We want the strain along [001] under uniaxial stress at which AlIn5P6 (Cm) has a volume per atom of 24.59 Å³, with a tolerance of 0.02 Å³. Each run is a PBEsol calculation in VASP. The available settings are -1.5, 0, +1.5 and +3 %. Values between them cannot be run.

At 0 %, the first run gives 24.48 Å³. At this point the result is too low. It is known that stretching a crystal usually gives it more volume. Applying this, the next setting is +3 %, and the run gives 24.70 Å³. A straight line through the last two runs reaches the target at about +1.5 %. The nearest available setting is +1.5 %, and it gives 24.59 Å³. This lies within the tolerance around the target, and the search is complete after three runs.